Which of 10 crystals of three elements reaches a minimum direct gap of 0.972 eV, within 0.080 eV, is settled by calculation. With PBE+D3 in VASP 6.6.1, the candidates are treated one at a time. We begin from the formation energy of the candidates, available from earlier calculations and listed below.

| candidate | formation energy (eV/atom) |
|---|---|
| InAlSb2 (P-4m2) | −0.126 |
| Zn2SeS (P3m1) | −0.775 |
| GaInS2 (P6_3mc) | −0.630 |
| Al2AsP (R3m) | −0.551 |
| Al3SbAs2 (I-4m2) | −0.343 |
| GaInSe2 (P6_3mc) | −0.543 |
| Ga2AsP (R3m) | −0.390 |
| GaBP2 (P3m1) | −0.170 |
| Al2SeS (R3m) | −0.815 |
| AlB3N4 (P-6m2) | −0.619 |

For crystals of three elements, previous results indicate that the formation energy and the minimum direct gap tend to move in opposite directions, those with a higher formation energy mostly having a smaller minimum direct gap. We use this to pick candidates.

1. For InAlSb2, the first candidate, the calculation gives a minimum direct gap of 0.412 eV.
2. Since the value is too low, the next candidate is Al3SbAs2, with a lower formation energy of −0.343 eV/atom. Its result is 1.141 eV.
3. This is too high, so the next candidate should have a higher formation energy: GaBP2, with a formation energy of −0.170 eV/atom. It gives 0.997 eV.

Its result lies within the tolerance of the target, so this is the crystal sought, found after three runs.